At which strain along [11-20] under uniaxial stress does LaPt2Si (R-3m) have a volume per atom of 19.930 Å³, to within 0.008 Å³? We address this with PBEsol calculations in VASP. Only the settings -1, 0, +1 and +2 % were available for the runs.

The first run, at +1 %, gives 19.868 Å³. The result so far is too low. It is known that stretching a crystal usually gives it more volume. The next run therefore uses +2 %. It gives 19.926 Å³. This is close enough to the target value of 19.930 Å³. The search therefore ends.